For 12 crystals of space group P1, the aim was to find one with an effective hole mass of 4.09 mₑ, within 0.20 mₑ. The effective hole mass was obtained one candidate at a time, with r2SCAN in the unnamed code.

From earlier calculations, the following values of band gap are available for the candidates:

\begin{tabular}{lr}
\hline
candidate & band gap (eV) \\
\hline
Ge3Se4O2 & 1.66 \\
Cd2SiGeAsP3 & 1.41 \\
Al5Ga2InAs2P6 & 1.82 \\
AlCd2AgTe4 & 0.63 \\
GaIn5As2P4 & 0.78 \\
Ta3VO10 & 2.35 \\
AlGaIn2SeS5 & 1.19 \\
AlGa2In3As6 & 0.66 \\
SiSn3Se7S & 1.98 \\
Si14Ge4SnC & 0.53 \\
MgZnCd6Hg2Se10 & 0.84 \\
ScGa2InO6 & 2.85 \\
\hline
\end{tabular}

Earlier results for crystals of space group P1 show that those with a larger band gap mostly have a larger effective hole mass, and this was used to guide the choice of candidates. The first calculation was done for AlCd2AgTe4 and gave an effective hole mass of 0.51 mₑ. To bring the result up, ScGa2InO6 was taken next, as its band gap of 2.85 eV is larger. It gave 4.05 mₑ. This crystal is therefore the one that was looked for, and the search was ended there.